Calculations with LDA in CP2K 2026.2, made for one candidate at a time, are used to identify which of 9 crystals that contain indium has a minimum optical phonon frequency of 187 cm⁻¹, within 2 cm⁻¹.

Known from earlier calculations, the bulk modulus of the candidates is as follows.

| candidate | bulk modulus (GPa) |
|---|---|
| Al2InBiAs2 (P3m1) | 54.40 |
| AlInBiAs (R3m) | 52.48 |
| In2SeS (R3m) | 32.03 |
| GaIn2Se3 (C2/m) | 33.24 |
| GaIn2Sb3 (P3m1) | 48.75 |
| GaInSbP (Pmm2) | 61.80 |
| InI (Cmcm) | 24.80 |
| InAlN2 (R-3m) | 222.68 |
| AlInAsP (Pmm2) | 72.95 |

Among crystals that contain indium, a higher bulk modulus has mostly gone with a higher minimum optical phonon frequency in earlier results. The choice of candidate follows this.

The search starts with In2SeS, whose minimum optical phonon frequency is found to be 43 cm⁻¹.

Since the result falls short of the target, the next candidate is InAlN2, with a higher bulk modulus of 222.68 GPa. Its result is 188 cm⁻¹.

Since its value falls within the tolerance, this crystal is the one sought.